Using r2SCAN in GPAW, we searched for the biaxial strain in the (100) plane at which Cd4TeSeS2 (Amm2) has a band gap of 0.709 eV, within 0.020 eV. Only -1.6, -0.8, 0, +0.8 and +1.6 % are available as settings for the runs.

A first calculation at 0 % yields 0.746 eV. The value is too high, and one run does not show which way to go. A run at -1.6 % gives 0.897 eV. The value moved away from the target. The next run, at +0.8 % on the other side, gives 0.662 eV. No setting met the tolerance. The target of 0.709 eV lies between the results for 0 % and +0.8 %, which are neighbouring settings, but neither result is close enough. The closest is 0 %, with 0.746 eV. A straight line between the two results reaches the target at about +0.35 %.